To find the biaxial strain in the (001) plane that gives Rb2Se (antifluorite) a density of 3.310 g/cm³ within 0.005 g/cm³, I ran PET-OMat-S+D3(BJ) calculations in UPET 0.3.1. Runs are possible only at -2.25, -1.5, -0.75 and 0 %.

Run one, at 0 %: 3.254 g/cm³. The value so far is too low. Since stretching a crystal usually lowers its density, the next run was -1.5 %, which gave 3.313 g/cm³.

That is close enough to 3.310 g/cm³, so no further runs are needed. Between the runs, interpolation gives 3.310 g/cm³ at about -1.424 %.